This memo reports a search among 10 crystals of space group R3c for one with a transverse speed of sound of 5.206 km/s, to within 0.060 km/s. Candidates are calculated one after another with rigid-ion Morse using LAMMPS. Known values of mean atomic mass for all candidates are given in the following table.

| candidate | mean atomic mass (u) |
|---|---|
| ZrZnO3 | 40.92 |
| ZrMnO3 | 38.83 |
| ZnSiO3 | 28.29 |
| MgSiO3 | 20.08 |
| NiSnO3 | 45.08 |
| MnSnO3 | 44.33 |
| ScAlO3 | 23.99 |
| CoSnO3 | 45.13 |
| CrFeO3 | 31.17 |
| MgTiO3 | 24.03 |

Among crystals of space group R3c, a higher mean atomic mass has mostly gone with a lower transverse speed of sound in earlier results, and the search uses this as a guide.

First up is NiSnO3, at 3.853 km/s. With the result too low, the search moves to ScAlO3, whose mean atomic mass is 23.99 u, a lower value. It yields 5.174 km/s. Since this crystal fits, the search stops after two runs.